# Finding the strain along [100] under uniaxial stress that gives NiWMo2 (Cmm2) its wanted volume per atom

This search targets a volume per atom of 14.762 Å³, within 0.005 Å³, for NiWMo2 (Cmm2). The variable is the strain along [100] under uniaxial stress, and PBE calculations in CP2K 2026.2 supply each value. Only the settings -1.6, -0.8, 0, +0.8 and +1.6 % enter the calculations, so the answer must come from among them.

A first run at 0 % returns 14.715 Å³. The search now has a value that is too low. Because stretching a crystal usually gives it more volume, it turns to +1.6 %, and this run produces 14.764 Å³. This is within the tolerance of the target value, so the search ends.